### Selection by formation energy within a set of crystals that contain yttrium

The aim was to find, among 11 crystals that contain yttrium, a crystal whose formation energy equals -0.8783 eV/atom to within 0.0700 eV/atom. Each candidate was calculated in turn using PBE in GPAW.

The mean atomic mass, which is already known for every candidate, is listed below.

| candidate | mean atomic mass (u) |
|---|---|
| YMn6Sn6 (P6/mmm) | 87 |
| Y2In (P6_3/mmc) | 98 |
| YHf2Ta (Pmm2) | 157 |
| Y2ZrS2N2 (P-6m2) | 52 |
| LuYP2O8 (I-4m2) | 38 |
| Y2TiGe2 (P4/mbm) | 74 |
| YAl2In3N6 (Cm) | 48 |
| YW6P4Cl4 (P-1) | 97 |
| YFeAsS (P4/nmm) | 63 |
| Y4As2S3 (P-6m2) | 67 |
| LaY3Se4 (Pm-3m) | 90 |

Among crystals that contain yttrium, earlier results show that a higher mean atomic mass generally goes with a higher formation energy. This trend guided the choice of candidates.

We began with YMn6Sn6, for which the formation energy was calculated to be -0.1390 eV/atom. To lower the value, a candidate with a lower mean atomic mass was selected. YFeAsS, with 63 u, gave -0.9203 eV/atom. As the value lies within the tolerance, this is the crystal sought, found after two runs.